At which share of As replaced by N the effective electron mass of Al2Ga3InAs6 (P31m) comes to 0.121 mₑ, within 0.006 mₑ, is settled here by calculations with PBEsol in the unnamed plane-wave code. Within this work, runs are possible at 33.3, 66.7, 83.3 and 100 % and at no other settings.

A first run is made at 33.3 % and gives 0.074 mₑ. Because the opening run already used the outermost setting and came out too low, the search could move in one direction only. The next run used 83.3 %, with the result 0.161 mₑ. According to a linear estimate from the last two runs, the target lies near 60 %. The closest available setting, 66.7 %, gives 0.123 mₑ. With this value inside the tolerance, the search is complete after three runs.